What we want is the biaxial strain in the (0001) plane at which GaIn3Te2S2 (P3m1) has a band gap of 1.79 eV, give or take 0.03 eV. To find it, we run PBE0@PBE calculations in GPAW. Before any of these calculations, the crystal structures had been relaxed with r2SCAN+D3(BJ), which is another method. Our options for the calculation are -0.75, 0, +0.75 and +1.5 %. Any answer has to be one of these.

We start at 0 % and get 1.67 eV. Lower than we want. A single run can't show the direction, so we take +1.5 % next and get 1.27 eV. A straight line through the last two runs hits the target at about -0.45 %. The nearest available setting is -0.75 %, and there we get 1.80 eV. And that does it. At -0.75 % the value is 1.80 eV, close enough to 1.79 eV, and it took three runs.